I want the minimum direct gap of AlP (zinc blende) to come to 3.125 eV, within 0.010 eV, and I search for the biaxial strain in the (001) plane that achieves this with PW91 calculations in PySCF. Before these calculations, I relaxed the crystal structures with a different method, PBEsol. Runs are available at -1, -0.5, 0, +0.5 and +1 % and at no other setting.

At 0 %, the first result is 3.276 eV.

Too high, but from one point I do not know which way to move. A second run at +1 % gives 3.127 eV. That meets the target: at +1 %, the result is 3.127 eV, after two runs in total.